The task is to find, among 14 crystals of two elements, one with a shear modulus within 2.00 GPa of 63.27 GPa. Each candidate requires a separate LDA calculation in CP2K.

For each candidate, the volume per atom is available from earlier calculations. The values are these:

| candidate | structure | volume per atom (Å³) |
|---|---|---|
| Al2Co | CdI2 type | 12.825 |
| MoTe2 | P6_3/mmc | 24.775 |
| Si5Ge | Imm2 | 19.896 |
| SiSn | P-6m2 | 25.797 |
| ScCd | CsCl type | 20.419 |
| SnSb | rock salt | 27.564 |
| BiI3 | P-31m | 40.607 |
| CdS | zinc blende | 24.407 |
| Ge4Sn | I-4m2 | 23.964 |
| GeS2 | I-42d | 21.697 |
| Ge5Pb | I-4m2 | 24.188 |
| NiSe | rock salt | 14.304 |
| ZnSe2 | Pa-3 | 19.872 |
| Ca3Al | Fm-3m | 29.509 |

Among crystals of two elements, a larger volume per atom has in earlier results mostly gone with a lower shear modulus. The choice of candidates follows this rule.

The first run, on MoTe2, yields 32.80 GPa. The result falls short of the target. The next candidate has a smaller volume per atom: Al2Co (12.825 Å³), giving 63.78 GPa. The tolerance is met, and this crystal is the one looked for. The search took two runs.